The question taken up next concerns MgZn2O3 (Cm): which biaxial strain in the (100) plane gives it a band gap of 3.20 eV, to within 0.01 eV? It is settled by calculations with mBJ in VASP. Relaxation of the crystal structures had been carried out with r2SCAN before the present calculations. Calculations are available at 0, +1.2, +2.4 and +3.6 % and at no other settings.

The first run, at +1.2 %, gives 3.27 eV. Because one result cannot indicate the direction, and this one lies above the target, a second point at +2.4 % is calculated. It comes out at 3.20 eV. With 3.20 eV at +2.4 %, the target of 3.20 eV is reached within the tolerance. The search took two runs.